A search among crystals that contain aluminium for a given elastic constant C13

The goal is an elastic constant C13 of 31.64 GPa, within 1.00 GPa, among 14 crystals that contain aluminium. The candidates are calculated one by one with PET-MAD-S 1.6+D3(BJ) in UPET. We start from the volume per atom of each candidate, which earlier calculations provide, as shown in the following table.

\begin{tabular}{lr}
\hline
candidate & volume per atom (Å³) \\
\hline
AlCuTeS (P-4) & 22.2 \\
Al5AsP4 (R3m) & 20.7 \\
AlBPN (P3m1) & 11.3 \\
ScAl2InN4 (R-3m) & 10.0 \\
AlGaInSb3 (P3m1) & 30.6 \\
AlIn6As7 (R3m) & 27.2 \\
Al2GaIn2P5 (R3m) & 22.2 \\
Al3Ga5S8 (P3m1) & 21.5 \\
Al4GaSb5 (R3m) & 29.0 \\
Al3GaAs3P (R3m) & 21.9 \\
Al2SbAs (R3m) & 25.8 \\
AlAs (wurtzite) & 22.6 \\
AlInSbAs (P3m1) & 28.5 \\
AlGa3TlSb5 (R3m) & 30.1 \\
\hline
\end{tabular}

The choice is guided by a pattern seen in earlier results for crystals that contain aluminium: a larger volume per atom mostly comes with a lower elastic constant C13.

A first calculation for Al2GaIn2P5 gives an elastic constant C13 of 40.34 GPa.

Because the result is too high, we choose Al2SbAs next, whose volume per atom of 25.8 Å³ is larger. Its value is 32.19 GPa.

This crystal therefore fulfils the search, which ends after two runs.